**Screening crystals of space group P1 that contain phosphorus for a target longitudinal speed of sound**

The aim is to find, among 13 crystals of space group P1 that contain phosphorus, a crystal whose longitudinal speed of sound is within 0.09 km/s of 5.38 km/s. Each candidate is calculated in turn with PET-OMat-S in UPET. The mean nearest-neighbour distance of each candidate, known from earlier calculations, is listed below.

| candidate | mean nearest-neighbour distance (Å) |
|---|---|
| Al2Ga4As3P3 | 2.409 |
| GaIn5As2P4 | 2.520 |
| ZnCdSn2As2P2 | 2.498 |
| NaAgBi2P4Se12 | 2.338 |
| Al2In4As5P | 2.510 |
| AlGa3Sb2P6 | 2.427 |
| Ga6As3PN2 | 2.150 |
| Al3Ga2In3As2P6 | 2.431 |
| Mg2AsP7 | 2.296 |
| In12BiSb2As3P6 | 2.634 |
| Al5Ga2InAs2P6 | 2.407 |
| Ta3Nb3P4N2 | 2.395 |
| Al6GaBP8 | 2.255 |

The choice uses the trend found earlier for crystals of space group P1 that contain phosphorus: a larger mean nearest-neighbour distance mostly comes with a lower longitudinal speed of sound.

1. First, Al5Ga2InAs2P6 is calculated, giving 6.15 km/s.
2. Too high. The next candidate has a larger mean nearest-neighbour distance: ZnCdSn2As2P2, at 2.498 Å, gives 4.29 km/s.
3. The straight line through the last two results reaches the target near a mean nearest-neighbour distance of 2.445 Å. The nearest candidate left is Al3Ga2In3As2P6 (2.431 Å), with 5.43 km/s.

The search therefore ends here, with this crystal as the one sought.